# Finding the strain along [11-20] under uniaxial stress that gives Cd6Te2SeS3 (P3m1) its target transverse strain

This memo tracks a search: for Cd6Te2SeS3 (P3m1), what strain along [11-20] under uniaxial stress brings the transverse strain to 0.285 % within 0.060 %? Each run uses PBEsol in VASP 6.6.1. For this study, runs are limited to -1.5, -0.75, +0.75 and +1.5 %, with nothing in between.

Starting point: +1.5 %, which gives -0.564 %. So far the result is too low. We know that a crystal that is stretched in one direction usually shrinks across it, so that points to +0.75 % as the next setting. It gives -0.294 %. A linear estimate from the last two points puts the target near -0.86 %, so we run the closest setting, -0.75 %, and get 0.283 %. That result is within the tolerance, which wraps up the search after three runs.